Question: what strain along [111] under uniaxial stress gives Al2CoRu (Heusler) a maximum zone-centre phonon frequency without LO shift of 359.9 cm⁻¹, within 1.0 cm⁻¹? The runs below use PBE as implemented in the unnamed plane-wave code. Runs are available at -2.4, -1.6, -0.8 and 0 % and at no other settings.

Starting at 0 %, I get 343.0 cm⁻¹. My first run used the setting at one end of the range, and its result came out too low. That leaves only settings on one side, so I ran -1.6 % next, which gives 360.0 cm⁻¹. The value is close enough to 359.9 cm⁻¹, so I end the search after two runs.